### Determination of the pressure that yields a target band gap in Ga3AlAs4 (Amm2)

This section determines the pressure at which the band gap of Ga3AlAs4 (Amm2) equals 0.987 eV to within 0.030 eV, using PBE calculations in VASP. Within the present scheme, calculations are possible exclusively at 0, 2, 4, 6 and 8 GPa.

The first run, at 4 GPa, gives 0.823 eV. The first result lies below the target, but the direction in which to proceed cannot be inferred from one run. At 8 GPa, the value is 1.125 eV. Linear estimation from the last two results places the target near 6.2 GPa. The closest setting available is 6 GPa, where the value is 0.982 eV. The target, 0.987 eV, is thus reached within the tolerance after three runs.